Candidates: 13 crystals that contain aluminium. The estimated Vickers hardness of each is calculated in turn with PET-MAD-S 1.6 in UPET 0.3.1 until one reaches 5.05 GPa within 0.20 GPa. Known formation energies of the candidates, from earlier calculations, are as follows.

```
candidate	structure	formation energy (eV/atom)
Al3GaSbAs3	R3m	-0.462
Al4SbAsP2	Cm	-0.528
AlGa2AsN2	P3m1	-0.548
Al7As6P	R3	-0.631
Al5InAs5P	Pm	-0.577
Al2SbAs	Pmm2	-0.409
AlGa5As3P2N	Cm	-0.427
AlGa3Sb4	P-4m2	-0.242
Al2Ga2SbAs3	Amm2	-0.429
Al3Ga2As3P2	R3m	-0.577
Al2Ga3InSb6	Cm	-0.233
Al3GaPN3	Cm	-0.981
Al4As3P	P-4m2	-0.640
```

For crystals that contain aluminium, earlier results show that those with a higher formation energy mostly have a lower estimated Vickers hardness. The next candidate is chosen on this basis.

1. Candidate 1: Al4As3P. Result: 6.28 GPa.
2. The last value is too high. Moving to a higher formation energy, the next candidate is AlGa2AsN2, with −0.548 eV/atom. It gives 8.57 GPa.
3. The value for AlGa2AsN2 is further from the target than before, which the rule of thumb does not predict. Other factors besides the formation energy apply, and the search proceeds. Since the value exceeds the target, AlGa3Sb4 is chosen next for its higher formation energy of −0.242 eV/atom. Result: 4.16 GPa.
4. The last value is too low. Moving to a lower formation energy, the next candidate is Al2SbAs, with −0.409 eV/atom. It gives 5.05 GPa.

This is the crystal sought, and the search ends.